We have 14 crystals of space group P3m1 that contain nitrogen. We want one whose band gap is 3.408 eV, give or take 0.100 eV. Candidates are calculated one by one with r2SCAN+rVV10 in VASP.

We start from known values. Earlier calculations give the formation energy listed here for each candidate.

| candidate | formation energy (eV/atom) |
|---|---|
| GaAlN2 | -1.230 |
| Ga3B3AsN5 | -0.533 |
| GaInN2 | -0.376 |
| MgSnN2 | -0.488 |
| ScAl4GaN6 | -1.549 |
| Al2GaP2N | -0.600 |
| YGaN2 | -1.077 |
| Al3B3As2N4 | -0.600 |
| Ga3B3P2N4 | -0.350 |
| Al4GaInN6 | -1.241 |
| YGa2BN4 | -0.580 |
| InBSbN | 0.200 |
| ScInN2 | -1.067 |
| HfTiNb2C2N2 | -1.255 |

For crystals of space group P3m1 that contain nitrogen, earlier results link formation energy and band gap. Where the formation energy is higher, the band gap is mostly smaller. That steers the search.

Start with InBSbN. The calculated band gap is 0.000 eV.

Too low. The next candidate should have a lower formation energy. We take GaAlN2 (-1.230 eV/atom), which gives 3.377 eV.

So this crystal is the one sought. We stop here.